Question: which pressure brings the lattice parameter a of Zn5CdS6 (P3m1) to 3.820 Å, within 0.001 Å? We use PBE+D3(BJ) calculations in SIESTA to find out. The available settings are 0, 0.5, 1 and 1.5 GPa. No other values can be used.

We start at 0.5 GPa. The result is 3.828 Å. With 1.5 GPa we get 3.811 Å. We chose this setting because the last value was too high and pressure usually shortens the lattice parameters. We draw a straight line through the last two results. It meets the target at about 0.97 GPa. We run at 1 GPa, the closest setting we have, and get 3.820 Å. The result is within the tolerance. The search is done.

Here are all the runs, listed in the order in which they were done.

```
pressure (GPa)  a (Å)
0.5             3.828
1.5             3.811
1               3.820
```